Which of 10 crystals of space group P3m1 has a shear modulus of 90 GPa, within 4 GPa? The search answers this by calculating one candidate at a time with SevenNet-l3i5 in SevenNet 0.13.0.

Previous calculations provide the formation energy of all candidates. The table below lists them.

```
candidate,formation energy (eV/atom)
Si3Sn5,0.1708
Ta3VCN3,-0.8678
CuAgSn3,0.0798
Ga2Cu9Au,0.0339
TaSi7Ge4C4,0.1941
ZrHfSiN3,-1.0892
AuPdSnSb,-0.3104
Al6CoRu3,-0.5049
Cu2AgAuSn4,-0.0517
TaNbC,-0.5820
```

Among crystals of space group P3m1, a higher formation energy mostly goes with a lower shear modulus. The search uses this to pick candidates.

ZrHfSiN3 is calculated first. It gives 106 GPa. The value is above the target. The next candidate should have a higher formation energy. Ta3VCN3 has -0.8678 eV/atom, and it gives 144 GPa. The value for Ta3VCN3 moved away from the target. This shows that the formation energy is only part of the picture. The search proceeds. We're over the target, so the next candidate should have a higher formation energy. AuPdSnSb has -0.3104 eV/atom, and it comes out at 15 GPa. The straight line through the last two results points to a formation energy of about -0.6345 eV/atom. The next candidate is TaNbC, at -0.5820 eV/atom. Its value is 89 GPa. The result matches the target of 90 GPa within the tolerance. The search ends with this crystal.